Screening crystals that contain arsenic for a wanted elastic constant C44

Goal: find, among 14 crystals that contain arsenic, a crystal whose elastic constant C44 is 45 GPa give or take 2 GPa. Method: PBE, code: VASP, one crystal per run. Earlier calculations give the mean nearest-neighbour distance for each candidate, as listed below.

| candidate | mean nearest-neighbour distance (Å) |
|---|---|
| Ga2InAs3 (P6_3mc) | 2.5231 |
| AlIn2SbAs2 (I-4m2) | 2.6351 |
| InAs (wurtzite) | 2.6783 |
| SnAs (rock salt) | 2.9027 |
| CaAs2O6 (P-31m) | 1.9267 |
| BaMg2As2 (P-3m1) | 2.8516 |
| NaLaAsI (P4/mmm) | 3.0831 |
| Al4AsP3 (P-4m2) | 2.4005 |
| MgAl2As2 (R-3m) | 2.5845 |
| GaIn2As3 (P3m1) | 2.5841 |
| BeSiAs2 (I-42d) | 2.2964 |
| AlAs (Pa-3) | 2.4385 |
| GaAlAs2 (R3m) | 2.4843 |
| LaSb2As3 (P-6m2) | 2.9620 |

Among crystals that contain arsenic, a larger mean nearest-neighbour distance mostly goes with a lower elastic constant C44, according to earlier results. This tells us where to look first. The first candidate is InAs. Its elastic constant C44 comes out as 20 GPa. To bring the value up we choose a smaller mean nearest-neighbour distance: BeSiAs2 has 2.2964 Å and gives 70 GPa. A straight line through the last two results puts the target at a mean nearest-neighbour distance of about 2.4874 Å. Of the candidates left, GaAlAs2 comes nearest (2.4843 Å), and it gives 35 GPa. From the two latest results, a straight line gives a mean nearest-neighbour distance of roughly 2.4306 Å. Among those left, AlAs is nearest with 2.4385 Å, and its result is 44 GPa. The result lies within the tolerance, so this crystal is the one we wanted.